Volume per atom among crystals of space group Fmm2 that contain platinum

Our aim was to find a candidate among 14 crystals of space group Fmm2 that contain platinum with a volume per atom within 0.700 Å³ of 10.880 Å³. The calculations were done one crystal at a time in VASP with PBEsol. For every candidate the mean atomic mass is already known, and we list it here.

| candidate | mean atomic mass (u) |
|---|---|
| Fe2CoNi2Pt3 | 109.16 |
| Cs2Pt3Se2S2 | 119.24 |
| PtRu7 | 112.82 |
| ZnAl3Pd2Pt2 | 93.67 |
| Zn3AlPd2Pt2 | 103.27 |
| CoNi2PtB2 | 65.50 |
| CsRbPt3S4 | 103.54 |
| Rb2Pt3Se2S2 | 108.69 |
| PtIr7 | 192.58 |
| Co2NiPtB2 | 65.54 |
| Al3Ni2Pt | 65.57 |
| Fe3PtB2 | 64.04 |
| Cs2PtCl3F3 | 69.36 |
| PtRh7 | 114.43 |

Previous results for crystals of space group Fmm2 that contain platinum suggest that the mean atomic mass and the volume per atom tend to rise together: a higher mean atomic mass mostly means a larger volume per atom. We let this guide our choice.

First we calculated Co2NiPtB2: 9.352 Å³.

The result is too low. Cs2PtCl3F3, with a mean atomic mass of 69.36 u, is a candidate with a higher mean atomic mass, and it gives 25.374 Å³.

This is too high, so next we tried a crystal with a lower mean atomic mass: Al3Ni2Pt, whose mean atomic mass is 65.57 u. It gives 13.303 Å³.

We made three runs in total and did not find the crystal we were after. From what we have seen so far, and following the rule that guided the search, its mean atomic mass should be somewhere between 65.54 u and 65.57 u. Unfortunately, no candidate we have not tried yet lies between those two values. The best we managed was 9.352 Å³, for Co2NiPtB2.